Among 16 crystals of space group Cm that contain arsenic, a crystal is sought whose maximum zone-centre phonon frequency without LO shift is 254 cm⁻¹, to within 8 cm⁻¹. For this purpose the maximum zone-centre phonon frequency without LO shift is calculated candidate by candidate with PET-OMAD-S using UPET.

Earlier calculations provide the bulk modulus for every candidate. These values are collected in the following table.

```
candidate,bulk modulus (GPa)
In7Sb4As3,45
Al5SbAs3P,66
Ga3In3Sb5As,47
Al3GaSbAs3,62
Al2In3SbAs4,55
Ga2In2AsN3,102
Al2Ga3Sb4As,52
In6AsP5,63
Ga2InBi2As,43
Al6Sb2As3P,63
Al5As3P2,74
AlGa4As2P3,73
Al4AsP3,79
Ga6Sb5As,50
Al2GaSbAs2,59
Al4Sb2AsP,61
```

Among crystals of space group Cm that contain arsenic, earlier results indicate that the maximum zone-centre phonon frequency without LO shift is mostly higher where the bulk modulus is higher. The candidates are selected with this in mind.

As the first candidate, In6AsP5 is taken. Its maximum zone-centre phonon frequency without LO shift comes out as 329 cm⁻¹. This result is too high, so a crystal with a lower bulk modulus is taken next: Ga6Sb5As, with a bulk modulus of 50 GPa. It gives 234 cm⁻¹. From a straight line through the two most recent results, a bulk modulus of about 53 GPa is expected to meet the target. The next candidate is Al2Ga3Sb4As, whose bulk modulus of 52 GPa comes closest, and the result is 329 cm⁻¹. It is expected, on the evidence of the completed runs and of the search rule, that the wanted crystal has a bulk modulus between 50 GPa and 52 GPa. No untried candidate is found in this interval, so the search ends here. Of the crystals computed, Ga6Sb5As came closest, with 234 cm⁻¹.